Using SevenNet-l3i5 in SevenNet, we calculate the bulk modulus of 12 crystals that contain tantalum one by one until we find a value within 9 GPa of 283 GPa.

From earlier calculations, the volume per atom of each candidate is already known:

\begin{tabular}{lrr}
\hline
candidate & structure & volume per atom (Å³) \\
\hline
ScTaO4 & P-1 & 11.2 \\
Ti2TaNbO8 & Pm & 11.5 \\
TaNbAl2Pb4O12 & I4/mmm & 12.6 \\
TiTa3NbC5 & R3m & 11.1 \\
TiTaVC3 & P3m1 & 10.2 \\
Ta2W3C2N3 & Pm & 10.7 \\
TaInS2O2 & Cmmm & 17.1 \\
Ta3Mo3Si2C4 & P-3m1 & 12.7 \\
TaNbN2 & Pmma & 10.9 \\
LuTaO4 & Cmc2\_1 & 13.4 \\
Sr3LiTaO6 & R-3c & 14.5 \\
Sr2TaSnO6 & C2/m & 14.4 \\
\hline
\end{tabular}

In earlier results for crystals that contain tantalum, candidates with a larger volume per atom mostly showed a lower bulk modulus. That trend guides the selection here.

The calculation for LuTaO4, our first candidate, returns 114 GPa. That is below the target, so the next candidate should have a smaller volume per atom: TiTaVC3, whose volume per atom is 10.2 Å³. It gives 281 GPa. Target met: TiTaVC3 gives 281 GPa.